## Finding the biaxial strain in the (11-20) plane at which MnB2 (P6/mmm) reaches a target Fermi velocity

For MnB2 (P6/mmm), the aim is to find the biaxial strain in the (11-20) plane at which the Fermi velocity comes to 4.92 ×10⁵ m/s, within 0.01 ×10⁵ m/s, using PBE calculations in VASP. Within this work, runs are possible at -3.6, -2.4, -1.2 and 0 % and at no other settings.

The first run, at −2.4 %, gives 5.01 ×10⁵ m/s.
Since the value is too high and one run alone cannot show the direction, a second run follows at −1.2 %, giving 4.92 ×10⁵ m/s.
The tolerance is satisfied at this point, which concludes the search.